Which biaxial strain in the (010) plane brings SeS2 (C2) to the target strain normal to the plane?

This part looks for the biaxial strain in the (010) plane that gives SeS2 (C2) a strain normal to the plane of −2.533 %, within 0.200 %. All runs use PBE+D3(BJ) in the unnamed code. We can only run the calculation at -2, -1, +1 and +2 %.

To begin with, we calculate at −1 % and get 1.238 %. The value so far is too high. Since a crystal that is stretched in a plane usually gets thinner across it, the next setting to try is +1 %, which gave −1.248 %. Drawing a straight line through the last two results puts the target at about +2.0 %. We run at +2 %, the closest setting available, and get −2.477 %. That is within the tolerance, so the search stops here.